This search goes through 12 crystals of space group I4/mmm to find one with an elastic constant C11 of 526 GPa, within 20 GPa. The elastic constant C11 is calculated with PET-OMAD-S in UPET, one candidate at a time. Earlier calculations give the formation energy of each candidate, listed in the table below.

| candidate | formation energy (eV/atom) |
|---|---|
| TlCu2Se2 | −0.236 |
| Hf2Au | −0.451 |
| ScZr2C3 | −0.709 |
| Al4Pt | −0.363 |
| HfTa2C3 | −0.825 |
| ZrBe12 | −0.168 |
| Ti2VCN2 | −1.466 |
| Ti2VC3 | −0.807 |
| MgPb2SeS2 | −0.772 |
| SrCu2Se2 | −0.836 |
| CuAgSn | 0.015 |
| Sr2Hg | −0.402 |

Since earlier results for crystals of space group I4/mmm show that a higher formation energy mostly comes with a lower elastic constant C11, the formation energy gives us a hint about where to look. To start, we calculate HfTa2C3 and obtain 487 GPa. This is too low, so a crystal with a lower formation energy is taken next: SrCu2Se2, with −0.836 eV/atom. It gives 117 GPa. Contrary to expectation, SrCu2Se2 moved the result away from the target. The formation energy alone does not decide the outcome, and the search goes on. Because the result is too low, we choose Ti2VCN2, whose formation energy of −1.466 eV/atom is lower. Its result is 536 GPa. This crystal matches the target, which ends the search after three runs.